## Screening the Fermi velocity of crystals of three elements

The question is which of 16 crystals of three elements has a Fermi velocity of 3.485 ×10⁵ m/s, within 0.200 ×10⁵ m/s. The Fermi velocity is calculated with LDA in PySCF, one candidate at a time. Structural relaxation preceded these calculations and used PBE.

Known values of mean atomic mass for the candidates are as follows.

```
candidate,structure,mean atomic mass (u)
SiSn2C,P3m1,69.4
LaAuO2,P-6m2,92.0
TaPbSe2,P-6m2,136.5
Eu2InHg,Heusler,154.8
TiNbN2,P-6m2,42.2
LaCuO2,P3m1,58.6
CdSnTe2,R-3m,121.6
GeSn2Pb,P3m1,129.3
CdHgO2,P4/mmm,86.2
Eu2HgBi,Heusler,178.4
SiSn2Pb,P3m1,118.2
GaBBi2,P3m1,124.6
TiNbN2,P4/mmm,42.2
Eu2CdHg,Heusler,154.2
AuBiO2,P4mm,109.5
CoAgO2,P4/mmm,49.7
```

Earlier results show a trend among crystals of three elements: the mean atomic mass and the Fermi velocity mostly rise together, so a higher mean atomic mass points to a higher Fermi velocity. The candidates are chosen accordingly.

First, CdSnTe2 is calculated, giving a Fermi velocity of 5.994 ×10⁵ m/s.

Since the result exceeds the target, the next choice is CoAgO2, whose mean atomic mass of 49.7 u is lower. It yields 2.063 ×10⁵ m/s.

Following a straight line through the two latest results, the target lies at a mean atomic mass near 75.7 u, so SiSn2C (69.4 u), the nearest remaining candidate, is tried and gives 3.682 ×10⁵ m/s.

This is the crystal sought, and the search ends.